For 14 crystals that contain nickel, the question is which one has a transverse speed of sound of 2.58 km/s within 0.04 km/s. Runs use MACE-MPA-0 with MACE, one crystal at a time. For each candidate, the mean nearest-neighbour distance is known from earlier calculations:

| candidate | structure | mean nearest-neighbour distance (Å) |
|---|---|---|
| BeNi | CsCl type | 2.27 |
| FeCoNi2 | I-4m2 | 2.51 |
| Ni2PtRuSi2Ge2 | P1 | 2.38 |
| FeCo4Ni3 | P-4m2 | 2.49 |
| NiSiN2 | P3m1 | 1.78 |
| Al2NiCu | P4/mmm | 2.51 |
| In2NiCu2Au | P3m1 | 2.68 |
| NiPdPt6Si8 | Pm | 2.41 |
| Fe2Ni4Ir3 | Imm2 | 2.55 |
| MnFe3Ni5Pt3 | Pmmm | 2.54 |
| CoNiPd2 | Cm | 2.56 |
| Ni2PdPt | P4/mmm | 2.63 |
| Hf3TiNi4Si4 | P-43m | 2.45 |
| FeCoNi2 | Pmmm | 2.47 |

Among crystals that contain nickel, a larger mean nearest-neighbour distance has mostly gone with a lower transverse speed of sound in earlier results. The choice of the next candidate relies on this, within crystals that contain nickel only.

The search begins with Hf3TiNi4Si4, whose transverse speed of sound comes out at 3.04 km/s. The result exceeds the target. Next is Ni2PdPt, whose mean nearest-neighbour distance is larger at 2.63 Å, and it gives 2.48 km/s. A linear estimate through the last two points gives a mean nearest-neighbour distance of about 2.60 Å, so CoNiPd2, at 2.56 Å, is next. It yields 2.59 km/s. This crystal is the one that was looked for. No further candidates are checked.